Ionisation energy of GeO2 (rutile) as a function of thickness of a film with (100) faces

Using Quantum ESPRESSO with PBEsol, we search for the thickness of a film with (100) faces that brings the ionisation energy of GeO2 (rutile) to 8.474 eV within 0.009 eV. Calculations are available only at 6.6, 8.9, 11.1 and 13.3 Å.

The first run, at 13.3 Å, gives 8.294 eV. Since the first run used an end setting and fell short, the remaining candidates lie on one side only. The next run, at 8.9 Å, gives 8.400 eV. The last step did not go far enough. The next run, at 6.6 Å, gives 8.477 eV. This is within tolerance of the target, and no further runs are needed.